# Effect of share of Si replaced by Sn on the volume per atom of SiO2 (P6_3/mmc)

The search determines the share of Si replaced by Sn at which the volume per atom of SiO2 (P6_3/mmc) reaches 18.46 Å³ to within 0.50 Å³, using rigid-ion Morse calculations in LAMMPS. The computed data cover only the settings 0, 25, 50, 75 and 100 %.

The first run, at 75 %, gives 25.56 Å³. The value is too high, and one run does not show which way to go, so 25 % is tried next: 19.63 Å³. Continuing in the same direction to 0 % gives 17.01 Å³. The target of 18.46 Å³ lies between the results for the adjacent settings 0 % and 25 %, neither of which is within the tolerance. The search therefore ends without a match. The nearest result, 19.63 Å³, belongs to 25 %, and linear interpolation places the target at about 14 %.